Searching crystals that contain scandium for a given effective hole mass

In this exercise we search among 9 crystals that contain scandium for one whose effective hole mass is 0.405 mₑ within 0.050 mₑ. Each candidate is calculated in turn with PBE in CP2K 2026.2.

From earlier calculations we have the band gap for each candidate. These values are shown below.

```
candidate,structure,band gap (eV)
ScTaO4,I4_1md,3.1
LuScO3,C2/m,3.7
Sc2Sb2Te5Se,Pm,0.8
NaScZr2O6,Amm2,3.2
KScTi2O6,P4/mmm,1.3
YSc2GaN4,R3m,0.6
Y3Sc2Al6InN12,P31m,2.0
Sc4Al2GaN7,R3m,0.7
Sc2GaN3,Immm,0.9
```

Earlier results give a useful hint here. For crystals that contain scandium, a larger band gap mostly goes together with a larger effective hole mass, so we can use the band gap of each candidate to guide the choice. The first candidate is LuScO3, and its effective hole mass comes out as 1.817 mₑ. We are above the target and therefore move to a smaller band gap. For Sc2GaN3, at 0.9 eV, we find 0.439 mₑ. Sc2GaN3 meets the target with 0.439 mₑ, after two runs.